### Finding the biaxial strain in the (110) plane that gives IrO2 (rutile) a desired volume per atom

We next determine the biaxial strain in the (110) plane that gives IrO2 (rutile) a volume per atom of 10.41 Å³, within 0.03 Å³, through a series of PET-MAD-S 1.6 calculations in UPET. Runs are available at -2, -1, 0, +1 and +2 % and at no other settings.

A first run at -1 % returns 10.47 Å³. The value so far is too high. Since stretching a crystal usually gives it more volume, the next run moved to -2 %, which gave 10.30 Å³. The search ends without a match. Settings -2 % and -1 % are neighbours, and their results bracket the target of 10.41 Å³ without either falling within the tolerance. The closest is -1 %, with 10.47 Å³. Interpolating linearly between them puts the target at roughly -1.4 %.